The aim is a crystal among 8 films that contain bromine whose ionisation energy is 5.48 eV, within 0.06 eV. The ionisation energy is obtained with PBEsol in GPAW for one candidate after another. Structures used here come from an earlier relaxation with PBE. Below is the band gap of each candidate, taken from earlier calculations.

| candidate | crystal structure | film | band gap (eV) |
|---|---|---|---|
| Li2BrCl(110) | P4/mmm | 5.3 Å | 5.6 |
| ZnHgBiBr(11-20) | P3m1 | 4.7 Å | 1.3 |
| CsKBr2(11-20) | R-3m | 9.9 Å | 3.8 |
| CuAgBr2(11-20) | P3m1 | 8.3 Å | 1.2 |
| Rb2SnBr6(111) | Fm-3m | 12.7 Å | 1.4 |
| Li4BrCl3(10-10) | – | 14 Å, Br at the surface | 4.7 |
| Ca2BrF3(111) | – | 13 Å, Br at the surface | 4.2 |
| Cd2AsBr(11-20) | P3m1 | 4.5 Å | 1.9 |

Earlier results for films that contain bromine show that those with a larger band gap mostly have a higher ionisation energy. This trend guided the choice of candidates.

For Li2BrCl(110), the first candidate, the ionisation energy comes out as 6.81 eV. With the value too high, the next candidate is CsKBr2(11-20), with a smaller band gap (3.8 eV). It yields 5.48 eV. The crystal matches the target of 5.48 eV. The search ends after two runs.